**Selecting from crystals that contain aluminium by their effective electron masses**

Which of 10 crystals that contain aluminium has an effective electron mass of 0.336 mₑ, within 0.010 mₑ? To answer this, PBEsol+D3(BJ) calculations are run in GPAW 26.7.0 on one candidate after another. The crystal structures were not relaxed with the method used for the properties but, in a preceding step, with PBEsol. The band gap of each candidate, known from earlier calculations, is listed in the table below.

| candidate | structure | band gap (eV) |
|---|---|---|
| Al4In6SbAs8P | P1 | 0.409 |
| Al6GaBN8 | Pm | 3.783 |
| AlGa3O6 | Cm | 2.656 |
| Al2In3As4P | Cm | 0.554 |
| GaAlN2 | Cm | 2.989 |
| Al2GaAs2P | P3m1 | 1.174 |
| Al2In2BAs5 | Cm | 0.349 |
| AlInAsP | Pmm2 | 1.048 |
| AlGa2InO6 | R3 | 2.659 |
| AlP | zinc blende | 1.476 |

For crystals that contain aluminium, it is known from earlier results that the band gap and the effective electron mass mostly rise together: those with a larger band gap tend to have a larger effective electron mass. This served as a guide in choosing.

For Al2In3As4P, the first candidate, the effective electron mass is 0.050 mₑ. The value falls short of the target, and the search therefore moves to a larger band gap. For Al6GaBN8, with a band gap of 3.783 eV, the result is 0.339 mₑ. With this result the search is complete: this crystal is the one that was looked for, and it took two runs to find it.